Which of 13 crystals of space group I4_1/amd has a minimum direct gap of 4.40 eV, within 0.20 eV, was determined by calculating the minimum direct gap of the candidates one by one with GLLB-SC in GPAW. The crystal structures had been relaxed beforehand with PBE. The mean atomic mass of each candidate, which is already known, is listed in the following table.

```
candidate  mean atomic mass (u)
SnSiO4                     35.1
ZrSnO4                     45.7
ZrSiO4                     30.6
HfS2                       80.9
HfSiO4                     45.1
YInN2                      57.9
MgZnF4                     27.6
ZrO2                       41.1
ZrTiO4                     33.8
LiInO2                     38.4
YAlN2                      36.0
TiO2                       26.6
YGaN2                      46.7
```

Among crystals of space group I4_1/amd, a higher mean atomic mass has been found in earlier results to go mostly with a smaller minimum direct gap, and the selection was guided accordingly.

1. The search was started with LiInO2, giving 4.19 eV.
2. Since the value fell short of the target, YAlN2, with a lower mean atomic mass of 36.0 u, was calculated next, yielding 2.97 eV.
3. The value for YAlN2 runs against the assumed trend and lies further from the target, which shows that more than the mean atomic mass is involved. Further candidates were considered. As the value was too low, MgZnF4 was taken next because of its lower mean atomic mass of 27.6 u. A value of 8.01 eV was obtained.
4. A straight line through the last two results put the target at a mean atomic mass of about 33.6 u. Of the candidates left, ZrTiO4 came nearest, at 33.8 u, and gave 5.97 eV.
5. The value being above the target, the next candidate was SnSiO4, which has a higher mean atomic mass (35.1 u). It gave 4.29 eV.

Since this result lies within the tolerance, the search was concluded with this crystal.